Which of 11 crystals that contain caesium has an electronic permittivity of 4.642, within 0.100? We answer this by calculating one candidate at a time with PBEsol in VASP.

For each candidate, the band gap is known from previous calculations, as listed here.

```
candidate           band gap (eV)
CsBrF (I4/mmm)               2.58
Cs2AgSbCl6 (Fm-3m)           1.12
Cs2TeBr5Cl (I4mm)            1.97
CsLiSe (P4/nmm)              2.39
Cs2HgSe2 (Pbam)              1.86
CsKCl2 (Cmcm)                4.57
CsNa3F4 (Pm-3m)              3.57
CsCaBr3 (P6_3/mmc)           4.10
Cs2Pd3S4 (Fmmm)              1.29
Cs2NaBr3 (P-3m1)             3.98
CsAsF6 (R-3)                 5.36
```

Earlier results for crystals that contain caesium show that those with a larger band gap mostly have a lower electronic permittivity. This guides the choice of the next candidate.

1. The first candidate is CsCaBr3. Its electronic permittivity comes out as 3.054.
2. The result is below the target. We therefore choose a candidate with a smaller band gap, namely CsLiSe (2.39 eV), and obtain 4.602.

This value matches the target of 4.642, so the crystal is the one sought, and we stop here.